The question here is which biaxial strain in the (010) plane brings the volume per atom of ReMoSeS3 (Pmm2) to 17.606 Å³, within 0.030 Å³. We answer it with rev-vdW-DF2 calculations in VASP 6.6.1. Results can be obtained for -2.4, -1.6, -0.8 and 0 % and nothing in between.

The first run, at 0 %, gives 18.208 Å³.

With the current value too high, we can use a simple physical fact. Stretching a crystal usually gives it more volume. Following this, the search moves to -0.8 % and obtains 18.017 Å³.

The linear estimate from the last two runs is about -2.52 %. The nearest setting to that is -2.4 %, and the run there gives 17.625 Å³.

This is close enough to the target of 17.606 Å³, and the search stops.